We searched 11 crystals that contain strontium for a formation energy of 0.453 eV/atom within 0.100 eV/atom, running PBEsol in GPAW 26.7.0 on one candidate at a time. The table gives the mean atomic mass of each candidate, known in advance.

```
candidate	structure	mean atomic mass (u)
Sr2TiGeO6	Fm-3m	39.17
SrAuH3	cubic perovskite	57.52
SrCaNb2O6	Imm2	40.95
CsSr2AsCl2	P-6m2	75.66
SrAg4CS	P-6m2	80.45
BaSrZr2O6	Amm2	50.34
BaSrCu4O4	I-4m2	54.31
Sr4Ti2TaNbO12	I4/mmm	45.60
SrCd2As2	R-3m	92.46
BaSr2Nb3O9	P4/mmm	49.02
Sr2PtSO6	C2/m	49.84
```

Among crystals that contain strontium, earlier results had shown that the formation energy was mostly higher where the mean atomic mass was higher. We used this to pick candidates. We started with Sr2TiGeO6, which gave −2.812 eV/atom. The value fell short of the target, so we moved to a higher mean atomic mass and took SrAg4CS (80.45 u), which gave 0.503 eV/atom. This crystal was the one sought, which ended the search.